**Finding the biaxial strain in the (0001) plane that sets the strain normal to the plane of GaAlAs2 (P3m1)**

Goal: find the biaxial strain in the (0001) plane that gives GaAlAs2 (P3m1) a strain normal to the plane of 0.436 %, to within 0.090 %. Each run is a PBEsol calculation in VASP. We can only run the calculations at -2, -1, +1 and +2 %.

We start at +1 %. The result is -0.425 %. Because a crystal that is stretched in a plane usually gets thinner across it, a result that is too low calls for a move toward -1 %. That run gives 0.447 %. That matches 0.436 % within the tolerance, and the search is done. For exactly 0.436 %, interpolation gives about -0.97 %.